This search covers 9 crystals of space group R-3. The goal is a band gap of 1.293 eV, within 0.100 eV. Candidates are calculated one at a time with LDA in VASP. Before these calculations, all structures were relaxed with r2SCAN.

Each candidate comes with a known mean atomic mass. Here are the values.

```
candidate  mean atomic mass (u)
AgBiO3                     73.0
CaTiO3                     27.2
MgHfO3                     50.2
TaNbAg2O6                  58.6
CaSnO3                     41.4
Al3GaO6                    24.7
TaNbH2O6                   37.2
Na2TaNbO6                  41.6
ScInO3                     41.6
```

For crystals of space group R-3, earlier results link two properties. A higher mean atomic mass mostly comes with a smaller band gap. We pick candidates with this in mind. We start with Al3GaO6. The result is 4.879 eV. We are above the target. Next is TaNbAg2O6, with a higher mean atomic mass of 58.6 u. Its result is 1.409 eV. The last result is too high. We therefore try AgBiO3, whose mean atomic mass of 73.0 u is higher. This gives 0.000 eV. Look at the range of mean atomic mass that the search points to. It runs from 58.6 u to 73.0 u. This range follows from the results so far and from the rule that guided the search. None of the remaining candidates lies in it. Of all crystals tried in the three runs, TaNbAg2O6 came nearest, at 1.409 eV. So the search ends without finding the wanted crystal.